The aim is to find, among 9 films that contain aluminium, a crystal whose electron affinity is 5.00 eV within 0.06 eV. Each candidate is calculated in turn with vdW-DF-C09 in SIESTA 5.4.2. The crystal structures had been relaxed beforehand with a different method, PBE.

For each candidate, the band gap has been calculated before. These values are summarised in the table that follows.

```
candidate	crystal structure	film	band gap (eV)
Al3AsP2(100)	I-4m2	5.9 Å	0.33
AlWN2(11-20)	P3m1	6.0 Å	0.34
AlInSbAs(11-20)	P3m1	19.7 Å	0.40
AlGa2As3(010)	Imm2	12.2 Å	1.00
AlAs(110)	zinc blende	10.1 Å	0.83
Sc3Al2N5(100)	C2/m	13.9 Å	0.91
AlFeF5(100)	Immm	3.6 Å	0.32
Al2AsP(11-20)	P3m1	7.9 Å	1.82
Al2Ga3As5(11-20)	R3m	8.1 Å	1.15
```

Earlier results are available for films that contain aluminium. They show that the electron affinity mostly falls as the band gap rises, so a larger band gap points to a smaller electron affinity. This guides the selection. The first calculation, for AlGa2As3(010), gives 4.07 eV. Too low a result calls for a smaller band gap. The candidate AlFeF5(100), at 0.32 eV, gives 5.04 eV. This value is within the tolerance. The search ends with this crystal, after two runs.